The aim is to establish, by PET-OMat-S calculations in UPET 0.3.1, the biaxial strain in the (001) plane at which the density of Al10Ni3Rh2 (P4/mmm) equals 4.34 g/cm³ to within 0.01 g/cm³. For this study, calculations are possible at 0, +1.5, +3 and +4.5 % and at no other setting.

Starting at +1.5 %, the value obtained is 4.44 g/cm³. It is known that stretching a crystal usually lowers its density. As the present value is too high, the next run uses +3 %, which returns 4.34 g/cm³. This meets the target of 4.34 g/cm³ within tolerance. The search is complete after two runs.